The aim is to find which of 8 crystals that contain silicon has a minimum direct gap of 0.57 eV, within 0.10 eV. The minimum direct gap is calculated for one candidate at a time with optPBE-vdW in VASP 6.6.1. The formation energy of each candidate is known from earlier calculations and is listed below.

| candidate | formation energy (eV/atom) |
|---|---|
| SiSbTe3 (R-3) | -0.116 |
| SiPbO3 (cubic perovskite) | -1.952 |
| ZnCuAgSiSe4 (I-4) | -0.357 |
| Zn2SiSnAs4 (I-4) | -0.176 |
| SiBPN4 (R3) | -0.866 |
| SiGe3 (P-4m2) | 0.019 |
| BaSiO3 (cubic perovskite) | -2.707 |
| MgCuAgSiSe4 (I-4) | -0.518 |

The candidates are crystals that contain silicon. For such crystals that contain silicon, earlier results link a higher formation energy with a smaller minimum direct gap in most cases. The choice relies on this link.

1. Starting with SiBPN4, the result is 4.62 eV.
2. Since the value is above the target, a crystal with a higher formation energy is chosen next. This is SiSbTe3 (-0.116 eV/atom), which gives 0.52 eV.

At 0.52 eV, SiSbTe3 reaches the target. In total, two runs were needed.